We look among 13 crystals of space group Cm for an effective electron mass of 0.50 mₑ, within 0.04 mₑ. The effective electron mass is computed for a single candidate at a time, using PBE in SIESTA. These calculations start from structures that were already relaxed with PBEsol. Earlier calculations supply one number per candidate: its band gap. The table gives these numbers.

| candidate | band gap (eV) |
|---|---|
| InB5N6 | 0.7 |
| AlInB4N6 | 3.1 |
| Si5PbC6 | 0.6 |
| Mg2Be4P3N | 0.6 |
| AlGa4SbAs4 | 0.5 |
| Sc2AlBiO6 | 1.8 |
| Y2AlGaAs4 | 0.5 |
| HfTi3O8 | 2.0 |
| ScAl4GaN6 | 3.6 |
| Al2Ga3InSb6 | 0.3 |
| YSc3GaN5 | 0.4 |
| Si8SnC3 | 0.4 |
| Si5GeC6 | 1.4 |

A rule of thumb guides the next pick. In earlier results for crystals of space group Cm, those with a larger band gap mostly have a larger effective electron mass. Sc2AlBiO6 comes first. It gives 1.07 mₑ. That is too high. So the next crystal should have a smaller band gap. We pick Al2Ga3InSb6, with 0.3 eV. It gives 0.04 mₑ. A linear estimate puts the ideal band gap at about 1.0 eV. Among those left, InB5N6 is nearest with 0.7 eV. It gives 0.54 mₑ. InB5N6 meets the target of 0.50 mₑ, with 0.54 mₑ. The search took three runs.